For 13 crystals of space group C2, the task is to find one whose formation energy equals -0.8072 eV/atom within 0.1000 eV/atom, by calculating the formation energy of single candidates in VASP with r2SCAN. The mean nearest-neighbour distance of each candidate is known from earlier calculations and is listed below.

| candidate | mean nearest-neighbour distance (Å) |
|---|---|
| TaNb2Al2W3 | 2.604 |
| Ga3InHg2Se8 | 2.472 |
| ZnSiSbAs | 2.460 |
| Zr2HfTiS6O2 | 2.208 |
| HfWO5 | 1.896 |
| Ti2WSi3Ge3 | 2.583 |
| LuYSc2Ta4O16 | 1.954 |
| Al3GaAg4S8 | 2.334 |
| CaMgHN | 2.180 |
| Zr2Si3Ge | 2.673 |
| HfSnTe2Se2 | 2.600 |
| AlIn3Sb2P2 | 2.569 |
| In5Sb2As3 | 2.687 |

Earlier results for crystals of space group C2 show that those with a larger mean nearest-neighbour distance mostly have a higher formation energy. This is used to guide the choice of candidates. A first calculation for ZnSiSbAs gave a formation energy of -0.1169 eV/atom. Since the value was above the target, Al3GaAg4S8 was tried next, with a smaller mean nearest-neighbour distance of 2.334 Å. The result was -0.8512 eV/atom. This crystal reproduces -0.8072 eV/atom within the tolerance and is therefore the one that was looked for.